We search 8 films that contain sodium for an electron affinity of 2.763 eV, within 0.090 eV, calculating one candidate after another with PBE0@PBE in GPAW. The atoms sit where a prior r2SCAN relaxation put them.

Here is the band gap of each candidate, as found in earlier calculations.

```
candidate       crystal structure    film  band gap (eV)
NaNO2(010)                   Imm2   5.4 Å           5.28
Na3BrCl2(110)              I4/mmm  11.4 Å           6.66
NaInSe2(11-20)               R-3m   9.9 Å           2.56
NaNbO3(11-20)                 R3c   8.2 Å           5.49
NaIO4(001)                 I4_1/a  14.7 Å           5.01
NaSnP(11-20)               P6_3mc   9.8 Å           1.22
NaCl(001)               rock salt  14.0 Å           7.16
Na2PtH6(111)                Fm-3m  12.5 Å           5.48
```

For films that contain sodium, earlier results point to a pattern: when the band gap is larger, the electron affinity is mostly smaller. We choose candidates with that in mind.

The first candidate is Na2PtH6(111), and its electron affinity comes out as 1.476 eV. Too low. We move to a smaller band gap and take NaInSe2(11-20), with 2.56 eV, which gives 3.381 eV. Too high. We move to a larger band gap and take NaIO4(001), with 5.01 eV, which gives 4.943 eV. The result for NaIO4(001) moved away from the target, against the rule of thumb, so band gap is not all that counts. We continue. Since that is too high, we choose NaNO2(010), with a larger band gap of 5.28 eV, and obtain 2.779 eV. The search stops with this crystal, since it is the one we were looking for.